# Matching a required electron affinity within films with (11-20) faces that contain sulfur

The search covers 10 films with (11-20) faces that contain sulfur. Electron affinity is calculated successively with WC in GPAW 26.7.0 until a value within 0.06 eV of 3.67 eV is found. Structure relaxation was carried out with PBEsol prior to the calculations reported here. For each candidate, the band gap from earlier calculations is listed below.

| candidate | crystal structure | film | band gap (eV) |
|---|---|---|---|
| NaBiS2(11-20) | R-3m | 6.0 Å | 0.495 |
| B2CS(11-20) | R3m | 8.7 Å | 0.554 |
| Ge3TeSeS(11-20) | P3m1 | 9.9 Å | 0.601 |
| Ca6Pb4S5F10(11-20) | – | 10 Å, Pb at the surface | 2.250 |
| MgCdSeS(11-20) | P3m1 | 16.7 Å | 1.958 |
| InTlS2(11-20) | R-3m | 5.8 Å | 0.784 |
| Zn2Cd2TeS3(11-20) | – | 8 Å, Te at the surface | 2.146 |
| Ca2SF2(11-20) | – | 10 Å, Ca at the surface | 3.181 |
| Mg3Te2S(11-20) | P-3m1 | 4.0 Å | 1.679 |
| Mg3HgTe2S2(11-20) | P3m1 | 10.8 Å | 1.514 |

Trend used for selection, valid for films with (11-20) faces that contain sulfur: a larger band gap usually goes with a smaller electron affinity, according to earlier results.

The search starts with B2CS(11-20), which gives 4.20 eV. This is too high, so a crystal with a larger band gap is next: InTlS2(11-20), with 0.784 eV. It gives 3.95 eV. Above target. A candidate with a larger band gap is taken: Mg3HgTe2S2(11-20), band gap = 1.514 eV, giving 3.76 eV. Fitting a straight line to the last two points gives a band gap of about 1.860 eV. MgCdSeS(11-20), at 1.958 eV, is the nearest match left. It yields 4.23 eV. For MgCdSeS(11-20), the deviation from the target increased despite the trend in band gap. The rule of thumb does not hold in every case. Since the value is above the target, Zn2Cd2TeS3(11-20) is chosen for its larger band gap (2.146 eV). Result: 3.68 eV. The crystal sought has been found, after five runs.